At which share of In replaced by Bi does GaIn3O6 (R3) have a lattice parameter a of 5.46 Å, to within 0.02 Å? Calculations with PBE in Quantum ESPRESSO are used to answer this. We can run the calculations at 0, 33.3, 66.7 and 100 %, and at no other settings.

At 100 %, the first result is 5.90 Å.

Starting from an end setting gave a result that is too high. The search therefore proceeds in the one direction left open, to 33.3 %, where the result is 5.57 Å.

Next, 0 % is chosen as the setting nearest to 11 %, where a straight line through the last two runs meets the target. It gives 5.45 Å.

That is close enough to 5.46 Å, and the search stops after three runs.